The goal is the share of In replaced by Re at which InAs (zinc blende) has a lattice parameter a of 6.1874 Å, to within 0.0040 Å. Runs use MACE-MPA-0 in MACE. Runs are only possible at the settings 0, 3.7, 6.25 and 12.5 %.

A first run at 0 % yields 6.1953 Å. 6.25 % is tried next and gives 6.1599 Å. It was the only direction left, because the first run used an extreme setting and its value was too high. The target lies between the results at 0 % and 6.25 %, so the next run is at 3.7 %. It gives 6.1750 Å. The search ends without a match. The target of 6.1874 Å falls between the results of the neighbouring settings 0 % and 3.7 %, and both miss it by more than the tolerance. 0 % comes closest, at 6.1953 Å. Linear interpolation puts the target near 1.4 %.